## RuCl2O (single layer): solving for the biaxial strain in its plane that yields a given work function

Goal of this workflow: a work function of 5.636 eV (within 0.010 eV) for RuCl2O (single layer), reached by adjusting the biaxial strain in its plane. Each run is a PBE calculation in Quantum ESPRESSO 7.5. The settings available for a run are -1, 0, +1 and +2 %, and nothing in between.

At 0 %, the first calculation comes out at 5.700 eV.

Too high so far. A second run at +1 % will show which direction to take, and it gives 5.766 eV.

Going by a straight line through the two latest results, the target should be at roughly -1.0 %. So we take -1 %, the nearest available, and obtain 5.633 eV.

That is close enough to 5.636 eV, and the search ends after three runs.